## Screening crystals that contain scandium by electronic permittivity

I look for an electronic permittivity of 4.940, within 0.060, among 11 crystals that contain scandium. The calculations are done with r2SCAN+D3(BJ) in the unnamed plane-wave code, one crystal at a time. I should add that the structures themselves were relaxed earlier with r2SCAN, not with the method used for these values.

From earlier calculations I already know the minimum direct gap of each candidate:

\begin{tabular}{lrr}
\hline
candidate & structure & minimum direct gap (eV) \\
\hline
ScInO3 & Cm & 3.16 \\
Y2ScCu3O6 & C2/m & 2.77 \\
Y2ScAg3O6 & C2/m & 2.79 \\
Sc2TaNbO8 & P2 & 4.19 \\
YScO3 & Cm & 4.39 \\
Y2ScAu3O6 & C2/m & 2.76 \\
Na3Y2ScO6 & C2/m & 5.03 \\
ScAl3O6 & R-3 & 5.81 \\
MgSc2GeO6 & P2\_1/c & 5.06 \\
Sc2NbSbO8 & Cm & 4.16 \\
ScAl2InO6 & Cm & 4.02 \\
\hline
\end{tabular}

Among crystals that contain scandium, a larger minimum direct gap has mostly gone with a lower electronic permittivity in earlier results, so I let that steer the search. For Sc2NbSbO8, the first candidate, I find 3.993. That is too low, so I turn to a crystal with a smaller minimum direct gap: Y2ScAu3O6, at 2.76 eV. It gives 5.562. A linear estimate from the last two runs gives a minimum direct gap of about 3.32 eV. The closest candidate still available is ScInO3, at 3.16 eV, and it comes out at 4.285. A straight line through the last two results puts the target at a minimum direct gap of about 2.95 eV. Of the crystals left, Y2ScAg3O6 comes nearest, at 2.79 eV, and it gives 4.860. The value falls short, so I look for a smaller minimum direct gap and pick Y2ScCu3O6, at 2.77 eV. Its result is 4.918. The crystal I was looking for is Y2ScCu3O6, with 4.918.